Aim: find the biaxial strain in the (0001) plane at which InN (wurtzite) has a mean nearest-neighbour distance of 2.2006 Å, within 0.0020 Å. Method: PBE, run in VASP. Calculations are limited to -1.5, 0, +1.5 and +3 %.

The first run, at 0 %, gives 2.1842 Å. So far the result is too low. It is known that stretching a crystal usually moves its atoms apart. The search therefore moves to +1.5 %, which gives 2.1997 Å. That meets the target of 2.2006 Å within the tolerance, so no further runs are needed.